Finding the pressure that gives CaMoO3 (cubic perovskite) a target lattice parameter a

The lattice parameter a of CaMoO3 (cubic perovskite) depends on the pressure, and PBE runs in VASP 6.6.1 are used to find where it reaches 3.9591 Å, within 0.0040 Å. Runs are available only at the following settings: 0, 3, 6 and 12 GPa.

Starting at 12 GPa, the run returns 3.8829 Å. It is known that pressure usually shortens the lattice parameters. As the value so far is too low, 6 GPa is the appropriate next setting. It yields 3.9174 Å. The linear estimate from the last two runs is about -1.3 GPa. The run at 0 GPa, the closest available setting, gives 3.9566 Å. This is within the tolerance of the target, and the search ends after three runs.